Target: a bulk modulus of 98.8 GPa, within 6.0 GPa. Candidates: 15 crystals that contain calcium. Each is calculated in turn with SevenNet-l3i5 in SevenNet 0.13.0. The formation energy of each candidate is known from earlier calculations. The table lists them.

```json
[
  {"candidate": "Ca2ZrSnO6", "structure": "P4/mmm", "formation energy (eV/atom)": -2.5804},
  {"candidate": "Ca2TiRuO6", "structure": "P4/mmm", "formation energy (eV/atom)": -2.3802},
  {"candidate": "SrCa2Sb2", "structure": "P-3m1", "formation energy (eV/atom)": -1.0121},
  {"candidate": "Na4CaCS", "structure": "P-6m2", "formation energy (eV/atom)": -0.0254},
  {"candidate": "CaMg4PbS6O24", "structure": "P-3", "formation energy (eV/atom)": -1.9140},
  {"candidate": "Ca2ZrTiO6", "structure": "P4/mmm", "formation energy (eV/atom)": -3.0495},
  {"candidate": "SrCaHf2O4F4", "structure": "Pm", "formation energy (eV/atom)": -3.5776},
  {"candidate": "CaCuSe2", "structure": "P4/mmm", "formation energy (eV/atom)": -0.8934},
  {"candidate": "CaTaNO2", "structure": "P4mm", "formation energy (eV/atom)": -2.3100},
  {"candidate": "CaZrAu2Sn2", "structure": "R3m", "formation energy (eV/atom)": -0.6536},
  {"candidate": "Ca4AgAuO6", "structure": "C2/m", "formation energy (eV/atom)": -1.9646},
  {"candidate": "CaHf4Zn2SnO12", "structure": "Immm", "formation energy (eV/atom)": -2.7516},
  {"candidate": "Ca2In2O5", "structure": "C2/c", "formation energy (eV/atom)": -2.0431},
  {"candidate": "CaZn4CdO6", "structure": "Cm", "formation energy (eV/atom)": -1.5589},
  {"candidate": "SrCaH4", "structure": "Pmn2_1", "formation energy (eV/atom)": -0.5290}
]
```

For crystals that contain calcium, earlier results indicate that the bulk modulus is mostly lower where the formation energy is higher. The search uses this to decide which candidate to try. The first candidate is CaCuSe2. Its bulk modulus is 48.4 GPa. This is too low. The next candidate is CaMg4PbS6O24, whose formation energy is lower, at -1.9140 eV/atom. It gives 43.2 GPa. The rule of thumb fails for CaMg4PbS6O24. Its result lies further from the target. Other things than the formation energy matter too. Search continues. To raise the result, Ca2ZrTiO6 is chosen for its lower formation energy of -3.0495 eV/atom. It gives 166.7 GPa. A linear estimate from the last two results gives a formation energy of about -2.4252 eV/atom. The nearest candidate left is Ca2TiRuO6 (-2.3802 eV/atom). Result: 177.4 GPa. Ca2TiRuO6 goes against the rule of thumb. Its result is further from the target. The formation energy alone does not decide. The search continues. We were above the target. Following the rule of thumb, we tried Ca4AgAuO6, whose formation energy of -1.9646 eV/atom is higher. The result was 80.3 GPa. By a straight line through the two latest results, the target lies near a formation energy of -2.0438 eV/atom. Ca2In2O5 is closest among the rest, at -2.0431 eV/atom, and gives 101.3 GPa. This is the one that was looked for, with the target of 98.8 GPa met.